## Surface energy of films that contain niobium: search for a set value

Target: a surface energy of 0.6 J/m² within 0.1 J/m². Candidates: 14 films that contain niobium. Calculations: PBE, VASP, one at a time. Earlier calculations give the following values of mean nearest-neighbour distance for the candidates.

| candidate | crystal structure | film | mean nearest-neighbour distance (Å) |
|---|---|---|---|
| NbMoN2(11-20) | P6_3/mmc | 4.4 Å | 2.08 |
| LuNbO4(001) | P2/c | 10.5 Å | 1.94 |
| Ti2NbN3(001) | Immm | 4.6 Å | 2.09 |
| NbNi3(100) | Pmmn | 8.5 Å | 2.52 |
| Nb2WMo2(110) | C2/m | 8.5 Å | 2.64 |
| TaNbN2(010) | Pmc2_1 | 17.2 Å | 2.03 |
| ScNbO4(001) | I4_1/a | 8.0 Å | 1.91 |
| TaNbN(100) | P4/nmm | 6.3 Å | 2.12 |
| ZrNbZn2(010) | Amm2 | 9.5 Å | 2.64 |
| NbW(010) | Cmmm | 15.9 Å | 2.76 |
| NbW2(100) | I4/mmm | 4.8 Å | 2.65 |
| NbN(11-20) | WC type | 5.9 Å | 2.12 |
| Zr3NbC4(11-20) | R-3m | 4.9 Å | 2.23 |
| Nb3N5(001) | Cmcm | 5.2 Å | 1.94 |

In earlier results for films that contain niobium, the surface energy is mostly higher where the mean nearest-neighbour distance is larger. This is used to select among the candidates.

1. First, Nb3N5(001). Result: 1.5 J/m².
2. Too high, so a crystal with a smaller mean nearest-neighbour distance is next: ScNbO4(001), with mean nearest-neighbour distance 1.91 Å. It gives 0.6 J/m².

This crystal is the one sought, and the search ends.